## A search over crystals of space group Pmmm that contain silicon for a target formation energy

Among 11 crystals of space group Pmmm that contain silicon, which one has a formation energy close to -0.488 eV/atom? We accept anything within 0.010 eV/atom. Each run is an LDA calculation in Quantum ESPRESSO.

From earlier calculations, we already know the mean nearest-neighbour distance of each candidate. Here they are.

```
candidate  mean nearest-neighbour distance (Å)
ZrVSi2                                    2.62
ZrNbSi2                                   2.64
VWSi2                                     2.49
TiVSi2                                    2.52
HfTaSi2                                   2.62
VMoSi2                                    2.48
TaVSi2                                    2.51
ZrHfSi2                                   2.70
ZrWSi2                                    2.61
TaNbSi2                                   2.56
HfVSi2                                    2.61
```

We can lean on earlier results for crystals of space group Pmmm that contain silicon. In those, the formation energy is mostly lower where the mean nearest-neighbour distance is larger. So we pick candidates with that in mind. The first candidate is TaVSi2. Its formation energy comes out at -0.301 eV/atom. The result is too high, so the next mean nearest-neighbour distance should be larger. ZrWSi2 has 2.61 Å. It gives -0.210 eV/atom. The rule of thumb fails for ZrWSi2. Its result is further from the target. The mean nearest-neighbour distance is only part of the picture. To bring the result down, ZrHfSi2 was tried, having a larger mean nearest-neighbour distance of 2.70 Å. It gives -0.587 eV/atom. Below target. We go to ZrNbSi2, with its smaller mean nearest-neighbour distance of 2.64 Å, and get -0.488 eV/atom. That result falls inside the tolerance. The search ends here with this crystal, after four runs.